At which biaxial strain in the (110) plane does the volume per atom of Ru2SnPb3O9 (P4/mmm) reach 13.290 Å³, within 0.010 Å³? We answer this with SevenNet-0 calculations in SevenNet. We can run the calculation only at 0, +0.5, +1 and +1.5 %.

The first run, at +1.5 %, gives 13.440 Å³. So far the value is too high. Given that stretching a crystal usually gives it more volume, the search turns to +0.5 %, where the calculation yields 13.315 Å³. The direction is correct, yet the step falls short. The next run, at 0 %, lies further on and yields 13.257 Å³. The search ends without a setting inside the tolerance. The results for 0 % and +0.5 %, which are adjacent, bracket the target 13.290 Å³. Of these, +0.5 % comes closest and gives 13.315 Å³. Interpolating linearly between them yields about +0.28 % for the target.